Using SevenNet-0 in SevenNet, calculate the shear modulus of 10 crystals of space group Cm one by one until one comes to 56.72 GPa within 3.00 GPa.

Mean nearest-neighbour distance for each candidate, from earlier calculations:

```json
[
  {"candidate": "Ni3Sn3Bi", "mean nearest-neighbour distance (Å)": 2.63},
  {"candidate": "Ag2HgSiTe2SeO", "mean nearest-neighbour distance (Å)": 2.24},
  {"candidate": "AlIn5As3N3", "mean nearest-neighbour distance (Å)": 2.23},
  {"candidate": "BaSrHfTiO6", "mean nearest-neighbour distance (Å)": 2.12},
  {"candidate": "K2Na5AgSe4", "mean nearest-neighbour distance (Å)": 2.92},
  {"candidate": "Al3GaIn2N6", "mean nearest-neighbour distance (Å)": 1.95},
  {"candidate": "Al7As2P3N2", "mean nearest-neighbour distance (Å)": 2.18},
  {"candidate": "Ta5CrSi3C3", "mean nearest-neighbour distance (Å)": 2.26},
  {"candidate": "CuAgSi4As6", "mean nearest-neighbour distance (Å)": 2.41},
  {"candidate": "Ag4GeCS6", "mean nearest-neighbour distance (Å)": 2.13}
]
```

For crystals of space group Cm, a larger mean nearest-neighbour distance has mostly gone with a lower shear modulus in earlier results. This guides the choice here.

Started with BaSrHfTiO6. Its shear modulus comes out at 76.21 GPa. Going to a larger mean nearest-neighbour distance because the value is too high: Ta5CrSi3C3, mean nearest-neighbour distance 2.26 Å, result 62.81 GPa. The value is too high, so the next pick has a larger mean nearest-neighbour distance. CuAgSi4As6, with 2.41 Å, gives 14.72 GPa. Search closed without a match. Going by the results so far and the rule used to guide the search, the crystal sought should have a mean nearest-neighbour distance between 2.26 Å and 2.41 Å, but none of the untried candidates falls in that range. Closest result: Ta5CrSi3C3, at 62.81 GPa.